Which of 13 crystals that contain oxygen has an effective hole mass of 1.62 mₑ, within 0.07 mₑ? Effective hole mass is calculated for one candidate at a time with PBE in GPAW 26.7.0. All structures had been relaxed beforehand using LDA. Table: minimum direct gap per candidate, from earlier calculations.

| candidate | structure | minimum direct gap (eV) |
|---|---|---|
| Mg3ZnO4 | P3m1 | 2.19 |
| Mg2ZnCdO4 | P3m1 | 0.99 |
| Sr3P2O8 | R-3m | 6.12 |
| TaPb2BiO6 | Fm-3m | 0.70 |
| ZrTiCd2S2O4 | I4mm | 1.01 |
| KLaO2 | R-3m | 3.77 |
| Li2MoSnO6 | R-3 | 2.75 |
| TiSiN2O | Cc | 2.47 |
| Si2CO6 | C2 | 6.70 |
| MgGeO3 | R-3 | 4.42 |
| NaTi2BiO6 | P4mm | 2.51 |
| Li2TaNbO6 | P4/mmm | 2.16 |
| ZrTiSn2S2O4 | I4mm | 1.17 |

In earlier results for crystals that contain oxygen, minimum direct gap and effective hole mass mostly rise together: a larger minimum direct gap means a larger effective hole mass. This informs which candidate is tried.

The first candidate is Sr3P2O8. Its effective hole mass is 1.94 mₑ. Above target. A candidate with a smaller minimum direct gap is taken: MgGeO3, minimum direct gap = 4.42 eV, giving 2.03 mₑ. With MgGeO3, the search moved away from the target, showing that minimum direct gap is not all that counts. Since the value is above the target, Li2MoSnO6 is chosen for its smaller minimum direct gap (2.75 eV). Result: 1.77 mₑ. A straight line through the last two results puts the target at a minimum direct gap of about 1.79 eV. Of the candidates left, Li2TaNbO6 comes nearest, at 2.16 eV, and it gives 1.69 mₑ. This crystal is the one that was looked for.